A crystal with the wanted surface energy among films with (111) faces

Here is how I searched 8 films with (111) faces for a surface energy of 0.865 J/m², within 0.070 J/m². The runs used r2SCAN in the unnamed plane-wave code, one candidate at a time.

From earlier calculations, the candidates have the following mean nearest-neighbour distances.

```
candidate,crystal structure,film,mean nearest-neighbour distance (Å)
VIr3(111),Cu3Au type,4.4 Å,2.49
NiSi2(111),fluorite,15.6 Å,2.31
YPb3(111),Cu3Au type,11.3 Å,3.22
LiAl3(111),Cu3Au type,20.9 Å,2.80
Mg2C(111),antifluorite,18.8 Å,2.35
Cu2O(111),Pn-3m,9.8 Å,1.83
W(111),bcc,6.4 Å,2.63
La3In(111),Cu3Au type,11.7 Å,3.39
```

Earlier results help here. For films with (111) faces, those with a larger mean nearest-neighbour distance mostly show a lower surface energy. So the mean nearest-neighbour distance guides the search. VIr3(111) came first, with a result of 2.617 J/m². The value was too high, so the next candidate needed a larger mean nearest-neighbour distance. YPb3(111) has 3.22 Å. Its result was 0.422 J/m². That falls short. A crystal with a smaller mean nearest-neighbour distance should help, so I ran LiAl3(111), whose mean nearest-neighbour distance is 2.80 Å. It gave 0.863 J/m². This one fits, so I stopped here.